### A target band gap among crystals that contain fluorine

Among 15 crystals that contain fluorine, which one reaches a band gap of 7.97 eV within 0.20 eV? The band gap is calculated for a single candidate at a time, using PBE0@PBE in GPAW. The geometries were not relaxed in this step, but earlier with PBEsol. Each candidate comes with a known mean atomic mass, as listed below.

```
candidate   structure  mean atomic mass (u)
KBrF6             R-3                    29
CsNa3F4         Pm-3m                    35
ZnPtF6           R-3m                    47
MgF2         fluorite                    21
CaF2         fluorite                    26
NaTlF2           R-3m                    66
SnF2         P4_12_12                    52
LiF         rock salt                    13
CaLiAlF6         P312                    21
PbF2             Pnma                    82
NaAsF6            R-3                    26
RbBe2BO3F2        R32                    22
K3NaF4          Pm-3m                    27
K2MgZnF6        Fm-3m                    28
Ca2YTaF12        C222                    36
```

Earlier results for crystals that contain fluorine show that those with a higher mean atomic mass mostly have a smaller band gap, and we use this to guide the choice. Starting with K3NaF4, we get 8.74 eV. The result is above the target, so we pick a crystal with a higher mean atomic mass. Ca2YTaF12, at 36 u, gives 7.89 eV. With this result inside the tolerance, the search has found its crystal after two runs.